### Tuning the volume per atom of Si7Sn (P3m1) through the strain along [0001] under uniaxial stress

The aim is to find the strain along [0001] under uniaxial stress at which the volume per atom of Si7Sn (P3m1) reaches 22.080 Å³ within 0.030 Å³. Each run uses PBEsol in VASP. Only the settings 0, +1.2, +2.4 and +3.6 % are available for calculation.

A first calculation at +1.2 % gives 21.736 Å³.

The last result was too low. The relevant physical fact is that stretching a crystal usually gives it more volume. Accordingly, +3.6 % was chosen next. This run gave 22.070 Å³. This is within the tolerance. The search is complete.